Our aim is a pressure of -8.4 GPa for SbP (rock salt), within 0.5 GPa. The setting to vary is the isotropic strain, and each run is an r2SCAN calculation in the unnamed code. Runs can be done at -0.34, +0.22, +2.63, +3.66 and +4.92 %, but not at any setting in between or beyond.

We start at +3.66 % and get -6.9 GPa.

The current result is too high. Given that compressing the lattice raises the pressure, the setting +4.92 % is the sensible next step, and it yields -8.5 GPa. That is close enough to the target of -8.4 GPa, so the search ends after two runs.